This section searches 12 crystals of space group C2 for a band gap of 2.92 eV, with a tolerance of 0.10 eV. Each candidate is calculated in turn with WC using SIESTA. All calculations start from structures relaxed beforehand with PBEsol. The mean atomic mass of each candidate is already known and is listed below.

| candidate | mean atomic mass (u) |
|---|---|
| Sn2Se3S | 84 |
| Cd2Cu3AgSn2Se8 | 87 |
| CuAgHgSnTe4 | 125 |
| Ti2Si3Ge | 42 |
| Si2Se3S | 54 |
| Cu3AgHg2Sn2Te8 | 122 |
| Al2In2S5O | 46 |
| Cd2CuAg3Sn2Se8 | 93 |
| LuSc5Ta2O14 | 45 |
| Ge2Se3S | 69 |
| Na4TiSnO6 | 30 |
| Na8Ti3SnO12 | 27 |

For crystals of space group C2, earlier results indicate that the mean atomic mass and the band gap mostly move in opposite directions: a higher mean atomic mass tends to accompany a smaller value of band gap. The choice of candidates follows this. Starting with CuAgHgSnTe4, the band gap is found to be 0.00 eV. Too low a value calls for a lower mean atomic mass, so Si2Se3S (54 u) follows. It gives 2.38 eV. A straight line through the previous two results reaches the target at a mean atomic mass of about 38 u. Calculating Ti2Si3Ge, the closest remaining candidate at 42 u, gives 0.00 eV. The result for Ti2Si3Ge moved away from the target, against the rule of thumb, so the mean atomic mass does not account for everything. The search continues. Because the result is too low, Na8Ti3SnO12 is calculated next. Its mean atomic mass of 27 u is lower, and it yields 2.95 eV. This is the crystal that was looked for, and the search ends.